## Matching a target minimum direct gap within a set of crystals of two elements

Among 9 crystals of two elements, we look for a minimum direct gap of 2.512 eV. A deviation of up to 0.090 eV is accepted. Candidates are calculated one by one with r2SCAN+rVV10, using VASP. The structures used here come from an earlier relaxation with r2SCAN. Each candidate has a known mean atomic mass, as follows:

\begin{tabular}{lrr}
\hline
candidate & structure & mean atomic mass (u) \\
\hline
SnO2 & Fd-3m & 50 \\
GeO2 & rutile & 35 \\
TiO2 & Pbcn & 27 \\
TiO2 & I4\_1/amd & 27 \\
Zn3P2 & Ia-3 & 52 \\
WO3 & P6/mmm & 58 \\
SiGe & Cm & 50 \\
RuAs4 & P2\_1/c & 80 \\
SiGe & P6\_3mc & 50 \\
\hline
\end{tabular}

Among crystals of two elements, earlier results link mean atomic mass and minimum direct gap: those with a higher mean atomic mass mostly have a smaller minimum direct gap. This helps us pick.

We start with RuAs4. The result is 0.535 eV. Too low. We move to a lower mean atomic mass and pick SnO2, whose mean atomic mass is 50 u. This gives 2.537 eV. This crystal meets the target of 2.512 eV. The search ends after two runs.